Selecting one of the point defects in crystals that contain iron by its defect formation energy

The aim was to find, among 14 point defects in crystals that contain iron, a crystal whose defect formation energy is 3.9 eV to within 0.1 eV. Each candidate was calculated separately using PET-OMat-S in UPET. The table below gives the maximum shift of a host atom of the candidates, taken from earlier calculations.

| candidate | crystal structure | defect | max. shift of a host atom (Å) |
|---|---|---|---|
| LiFeP | P4/nmm | P vacancy, cell of 23 atoms | 0.2 |
| CsFeSe2 | Immm | Cs vacancy, cell of 31 atoms | 0.5 |
| Fe7Pt | Im-3m | Fe vacancy (next to 6 Fe and 2 Pt), cell of 31 atoms | 0.1 |
| Fe2Ni | Immm | Fe vacancy, cell of 26 atoms | 0.1 |
| MnFe2Co6Si3 | I4/mmm | Mn-on-Co antisite (next to 2 Fe, 2 Mn and 4 Si), cell of 24 atoms | 0.0 |
| FeAs2 | Pnnm | H interstitial, cell of 25 atoms | 0.1 |
| FeSe2 | Pnnm | Fe interstitial, cell of 25 atoms | 0.2 |
| FeRuS4 | P2/m | Ru vacancy, +1.5% biaxial strain in the (010) plane, cell of 23 atoms | 0.1 |
| FeCo | CsCl type | Co-on-Fe antisite, cell of 32 atoms | 0.0 |
| FeS2 | Pnnm | H interstitial, cell of 49 atoms | 0.1 |
| Fe3Ni | Fm-3m | Ni vacancy, cell of 31 atoms | 0.1 |
| Nb2FePtSn2 | I-42d | Nb vacancy, cell of 23 atoms | 0.3 |
| MnFe3 | P4/mmm | Fe vacancy (next to 8 Fe), cell of 31 atoms | 0.1 |
| FeNiB2 | C2/m | N interstitial, cell of 25 atoms | 0.3 |

As a guide, earlier results for point defects in crystals that contain iron suggest that a larger maximum shift of a host atom usually goes with a higher defect formation energy, and candidates are chosen on that basis. The calculation for the Ru vacancy in FeRuS4, the first candidate, gives 2.0 eV. That is too low, so the next candidate should have a larger maximum shift of a host atom: the N interstitial in FeNiB2, at 0.3 Å. It gave 3.9 eV. The result agrees with 3.9 eV, which identifies this crystal as the one sought.